# Finding the biaxial strain in the (110) plane that gives Cu3N (ReO3 type) a target volume per atom

We determine the biaxial strain in the (110) plane at which Cu3N (ReO3 type) has a volume per atom of 13.07 Å³. The tolerance is 0.02 Å³. Calculations use PET-OMAD-S+D3(BJ) as implemented in UPET 0.3.1. Calculations are available only at -1.6, -0.8, 0, +0.8 and +1.6 %.

The initial setting is 0 %. It yields 12.98 Å³.
The result to date is too low. The next step follows from the fact that stretching a crystal usually gives it more volume. Setting +1.6 % gives 13.17 Å³.
A linear estimate places the target near +0.76 %. The closest available setting is +0.8 %. The run gives 13.07 Å³.
This agrees with the target within the tolerance, and the search ends.